Screening of crystals that contain scandium for a target elastic constant C13

Among 12 crystals that contain scandium, a crystal with an elastic constant C13 of 80.5 GPa within 3.0 GPa is sought. The elastic constant C13 is calculated for one candidate at a time, with rigid-ion Morse in LAMMPS. Values of volume per atom from earlier calculations are available for all candidates. They are given below.

| candidate | volume per atom (Å³) |
|---|---|
| Sc2ZnGeO6 (P-6m2) | 11.507 |
| Sc2O3 (R-3c) | 11.744 |
| SrSc2TiO6 (R3) | 12.533 |
| Sc2ZnO4 (R3m) | 12.393 |
| Sc2O3 (R-3) | 12.370 |
| CaSc2ZrO6 (R3) | 12.631 |
| CuScO2 (R-3m) | 12.723 |
| Sc4Zr2TiO12 (R-3) | 11.682 |
| Sc4Zr3O12 (R-3) | 12.132 |
| MgSc2O4 (R3m) | 12.529 |
| ScAlO3 (R-3) | 10.029 |
| Sc2ZnSnO6 (P-6m2) | 12.297 |

Earlier results for crystals that contain scandium show that those with a larger volume per atom mostly have a lower elastic constant C13. For crystals that contain scandium, this is used to guide the choice. The search starts with Sc2O3 (R-3), which gives 90.0 GPa. As the last value lies above the target, CaSc2ZrO6, with a larger volume per atom of 12.631 Å³, follows. It yields 122.1 GPa. A step away from the target is seen for CaSc2ZrO6, against the rule of thumb. The volume per atom is thus not all that matters. The search is resumed. With the result too high, CuScO2 is calculated next, as its volume per atom of 12.723 Å³ is larger. The value obtained is 82.5 GPa. The crystal sought is thereby found, and no further candidates are examined.